Target transverse speed of sound within a set of crystals of space group C2 that contain oxygen

Among 9 crystals of space group C2 that contain oxygen, one is sought whose transverse speed of sound equals 0.7 km/s to within 0.1 km/s. Calculations with MACE-MPA-0 in MACE 0.3.16 are made for a single candidate at a time. The mean atomic mass is already known for every candidate and is listed below.

| candidate | mean atomic mass (u) |
|---|---|
| Y2TaNbO8 | 48.30 |
| MgZn3Si4O12 | 26.24 |
| Ti2GeO6 | 29.37 |
| Na2BiSbO4 | 55.09 |
| MgCdSi4Sn2O12 | 33.92 |
| Tl3Cu5O4 | 82.91 |
| Al3AsP2O12 | 22.77 |
| Mg3ZnGe4O12 | 31.04 |
| Si3CO8 | 18.69 |

Previous results show a tendency, within crystals of space group C2 that contain oxygen, for a higher mean atomic mass to go with a lower transverse speed of sound. This informs the order in which candidates are examined. Starting with Ti2GeO6 gives a transverse speed of sound of 2.5 km/s. Since the result is above the target, Na2BiSbO4 is chosen next for its higher mean atomic mass of 55.09 u. Its result is 2.0 km/s. The result lies above the target. The next choice, Tl3Cu5O4, has a higher mean atomic mass of 82.91 u and gives 0.7 km/s. The result is within tolerance of the target, which identifies this as the crystal sought.